### Finding the thickness of a film with (110) faces that gives GaP (zinc blende) its wanted ionisation energy

Calculations with PBEsol in Quantum ESPRESSO 7.5 tell us at which thickness of a film with (110) faces the ionisation energy of GaP (zinc blende) equals 5.319 eV within 0.006 eV. Only the settings 3.9, 7.7, 11.6 and 15.4 Å are available for a run, and the search stays within them.

The search begins at 15.4 Å, which gives 5.301 eV. The search starts at the end of the available range, but the value there is too low. As a result, every remaining candidate lies on one side, and 7.7 Å comes next. It yields 5.366 eV.

The target falls between the values at 7.7 Å and 15.4 Å. We therefore choose 11.6 Å, between the two, and get 5.316 eV. With this value inside the tolerance, no further run is needed.